Search over pressure for NiS (NiAs type), target mean nearest-neighbour distance 2.3050 Å within 0.0030 Å, using LDA in SIESTA 5.4.2. Settings other than 0, 5, 10 and 15 GPa cannot be run.

Beginning at 15 GPa: 2.2692 Å.

Value too low. Because pressure usually brings the atoms closer together, the search moves to 10 GPa. Result: 2.2856 Å.

The last two points, joined by a straight line, give about 4.1 GPa. Closest available is 5 GPa, giving 2.3040 Å.

This lies within tolerance. No further runs are needed.